At what strain along [0001] under uniaxial stress does the uniaxial stress of Lu (hcp) reach 1.6 GPa, within 0.2 GPa? Calculations with r2SCAN in the unnamed code answer the question. Runs were possible at a fixed set of values, namely -2, -1, +1 and +2 %.

The first run, at -1 %, gives -0.9 GPa. The result is too low. Basic physics says that more stretching needs more tensile stress. This makes +2 % the sensible next setting. It returns 1.6 GPa. That is within the tolerance, so the search ends here.